Screening crystals of three elements for a target Debye temperature

This search looks for a crystal with a Debye temperature of 375.96 K, within 10.00 K, among 13 crystals of three elements. Each candidate is calculated separately with MACE-MPA-0 as implemented in MACE.

Values of mean nearest-neighbour distance for the candidates, as obtained in earlier calculations, are collected below.

```
candidate              mean nearest-neighbour distance (Å)
Co2RuMo (P4/mmm)                                    2.5985
MnGeO3 (R3c)                                        1.9495
Nb2RuC (P6_3/mmc)                                   2.3414
Ga2B3P5 (Imm2)                                      2.0638
FeNi2Pt (Pm)                                        2.5861
ZnCu5O6 (Amm2)                                      1.9693
Li2SnO3 (Cmc2_1)                                    1.9617
MgSeO4 (Cmcm)                                       1.7293
MgSn5O6 (Cm)                                        2.1424
TiAlIr4 (F-43m)                                     2.7146
TaFeSb (half-Heusler)                               2.5573
Zn3Al6In (P1)                                       2.7131
TiTaNb2 (P4mm)                                      2.8521
```

The selection relies on a trend seen in earlier results for crystals of three elements: a larger mean nearest-neighbour distance mostly accompanies a lower Debye temperature.

1. Starting with ZnCu5O6, the calculated Debye temperature is 360.71 K.
2. This is below the target, so a crystal with a smaller mean nearest-neighbour distance is taken next: MnGeO3, with a mean nearest-neighbour distance of 1.9495 Å. It gives 553.93 K.
3. Since the value exceeds the target, the search moves to a larger mean nearest-neighbour distance and takes Li2SnO3 (1.9617 Å). Its result is 372.35 K.

The result agrees with the target of 375.96 K within the tolerance, and this crystal is therefore the one that was sought.